### Adjustment of biaxial strain in the (001) plane to meet an in-plane stress specification for Li2MnCoP2 (P-4m2)

Question: at which biaxial strain in the (001) plane does the in-plane stress of Li2MnCoP2 (P-4m2) reach 1.8 GPa, within 0.2 GPa? Calculations with PBEsol in SIESTA are used to answer it. Only the following settings can be checked: -1, -0.5, +0.5 and +1 %.

First, at +0.5 %: 1.0 GPa. Current result: too low. It is known that more stretching needs more tensile stress. That points to +1 %, which gives 1.9 GPa. Since this is within tolerance, the search ends after two runs.